**A crystal with a given electron affinity among films that contain tellurium**

This section looks for an electron affinity of 2.5 eV among 9 films that contain tellurium, with a tolerance of 0.1 eV. Calculations use PBEsol+D3(BJ) in VASP and are done one by one. The crystal structures were relaxed beforehand with PBEsol.

Earlier calculations give the band gap for each candidate. These values are listed below.

| candidate | crystal structure | film | band gap (eV) |
|---|---|---|---|
| HgCdTe2(11-20) | P3m1 | 9.2 Å | 1.171 |
| LaBiTeO2(101) | – | 8 Å, La at the surface | 1.204 |
| K4TeSe(11-20) | R-3m | 5.6 Å | 1.907 |
| LiTeH(110) | Pmc2_1 | 7.4 Å | 2.654 |
| Zn2TeS(11-20) | P3m1 | 8.1 Å | 1.993 |
| Bi2TeO2(101) | – | 8 Å, Bi at the surface | 0.955 |
| Sb4Te3Se3(010) | C2/m | 8.3 Å | 0.836 |
| Na2Li2TeSe(11-20) | R3m | 7.1 Å | 2.211 |
| CaTe(001) | rock salt | 15.7 Å | 1.515 |

Earlier data on films that contain tellurium show a trend. A larger band gap mostly comes with a smaller electron affinity.

We start with Zn2TeS(11-20), which gives 3.5 eV. The value is above the target, so we pick a larger band gap. LiTeH(110) has 2.654 eV and gives 2.5 eV. This crystal matches the target. No further candidates are needed.